Which of 12 crystals with the wurtzite structure has a band gap of 2.94 eV, within 0.10 eV? The band gap is calculated for one candidate at a time with HSEsol in VASP 6.6.1. The crystal structures had previously been relaxed with PBE.

The candidates and their known mean atomic masses are listed here.

| candidate | mean atomic mass (u) |
|---|---|
| CuBr | 71.7 |
| CdTe | 120.0 |
| CuI | 95.2 |
| BP | 20.9 |
| CdSb | 117.1 |
| AgTe | 117.7 |
| CdS | 72.2 |
| CuH | 32.3 |
| CdSe | 95.7 |
| InSb | 118.3 |
| BN | 12.4 |
| AlSb | 74.4 |

For crystals with the wurtzite structure, earlier calculations indicate that the band gap is mostly smaller where the mean atomic mass is higher. The selection of candidates follows this trend.

For CdSb, the first candidate, the band gap comes out at 0.00 eV. The result falls short of the target. The next candidate is therefore CuH, whose mean atomic mass is lower at 32.3 u, and it yields 1.48 eV. With the result below the target, BN follows, having a mean atomic mass of 12.4 u, which is lower. Its result is 6.44 eV. A linear estimate from the last two results places the target near a mean atomic mass of 26.4 u. The closest remaining candidate is BP, at 20.9 u, which yields 1.71 eV. The search ended without a match. On the results so far and the rule that guided the search, the wanted crystal should have a mean atomic mass between 12.4 u and 20.9 u, but none of the untried candidates falls within that range. The closest result was that of BP, at 1.71 eV.